# Finding the biaxial strain in the plane normal to [110] that gives W (bcc) a chosen volume per atom

Using PBE in the unnamed plane-wave code, we look for the biaxial strain in the plane normal to [110] that brings the volume per atom of W (bcc) to 16.02 Å³, within 0.01 Å³. Calculations are available at -0.57, 0, +0.14 and +0.31 % and at no other settings.

At 0 %, the first run gives a value of 16.14 Å³.

To correct a value that is too high, we use the fact that stretching a crystal usually gives it more volume. This leads to −0.57 %, and the run gives 16.03 Å³.

Since this is close enough to 16.02 Å³, the search is complete.